We searched for the biaxial strain in the (100) plane at which the minimum direct gap of Cd2SeS (C2/m) equals 0.561 eV to within 0.004 eV. All runs used revPBE+D3(BJ) as implemented in VASP. The calculations used structures that had previously been relaxed with PBE. Only the settings -0.75, 0, +0.75 and +1.5 % can be computed.

The first run, at 0 %, gave 0.507 eV. The result fell short of the target. A second run at +0.75 % was needed to see which way to move, and it gave 0.559 eV. This lies within the tolerance of the target value. No further runs are needed.